Ba2TiNbO6 (P4/mmm): finding the pressure that gives the wanted mean nearest-neighbour distance

At what pressure does the mean nearest-neighbour distance of Ba2TiNbO6 (P4/mmm) reach 2.1385 Å, within 0.0020 Å? We answer this with AM05 calculations in SIESTA. Keep the available settings in mind. They are 0, 2.5, 5, 7.5 and 10 GPa, and nothing in between.

The first try is at 10 GPa, and it gives 2.1354 Å.

With the value too low, we look to what we know: pressure usually brings the atoms closer together. This points to 5 GPa, which gives 2.1537 Å.

The target lies between the results at 5 GPa and 10 GPa. So the next run is at 7.5 GPa, between the two. It gives 2.1442 Å.

Neither 7.5 GPa nor 10 GPa gives a result within the tolerance. These two settings sit next to each other, and 2.1385 Å lies between what they give. So there is no setting left to try. The nearest result comes from 10 GPa: 2.1354 Å. Joining the two results with a straight line gives about 9.1 GPa for the target.